Target change in volume per atom for Sn2Se6C (C222): scan of pressure

At which pressure does the change in volume per atom of Sn2Se6C (C222) reach -12.427 % within 0.500 %? Determined by calculations with PBEsol in GPAW. Of all settings, only 1.5, 3, 4.5 and 6 GPa can be used for runs.

Run 1 at 3 GPa: -9.190 %. The value is too high, and the direction is not yet known. A second run at 1.5 GPa gives -5.230 %.

A straight line through the last two results points to about 4.2 GPa. The nearest setting, 4.5 GPa, gives -12.385 %. That matches -12.427 % within tolerance, and the search stops here, after three runs.